At which strain along [0001] under uniaxial stress does the uniaxial stress of CoNiGe4 (R-3m) equal -0.3 GPa, within 0.1 GPa? The question is answered by SevenNet-l3i5 calculations in SevenNet 0.13.0. The admissible settings for a run are limited to -1, -0.5, +0.5 and +1 %.

The first run, at +0.5 %, gives 0.3 GPa. At this stage the result was too high. It is known that more stretching needs more tensile stress. Accordingly, the search moved to -1 %, where the calculated value was -0.7 GPa.

A linear estimate from the last two runs places the target near -0.40 %. The closest available setting is -0.5 %, which gives -0.4 GPa. As this is within the tolerance of the target value, no further runs were made. The search required three runs.